## Matching a desired electron affinity within films that contain oxygen

To find which of 11 films that contain oxygen has an electron affinity of 5.6 eV within 0.2 eV, calculations with r2SCAN in VASP were carried out candidate by candidate. Values of the band gap, obtained in earlier calculations, are available for all candidates and are listed below.

```
candidate        crystal structure    film  band gap (eV)
TiGeO4(100)                P-42_1m   9.1 Å           2.54
IrO2(110)                 I4_1/amd   5.5 Å           0.32
BaMgC2O6(11-20)               R-3m   5.0 Å           4.69
AlInO3(11-20)                  R3m   8.1 Å           2.10
MgSiO3(0001)                   R-3  13.7 Å           4.57
PbO2(001)                   rutile   3.4 Å           1.51
MnSeO3(100)                   Pnma  12.0 Å           1.97
Si2N2O(110)                 Cmc2_1   9.4 Å           4.22
ScTaO4(010)                    P-1   5.1 Å           3.10
TaCrO4(110)                 I4_1md   7.0 Å           1.67
LaCuO2(11-20)                 R-3m   9.6 Å           2.14
```

Earlier results for films that contain oxygen show that those with a larger band gap mostly have a smaller electron affinity. This relation was used to guide the choice of candidates. A value of 0.9 eV was obtained for the first candidate, ScTaO4(010). A crystal with a smaller band gap was needed after this low value, and IrO2(110), at 0.32 eV, was calculated, giving 5.5 eV. This crystal was therefore identified as the one sought, after two runs.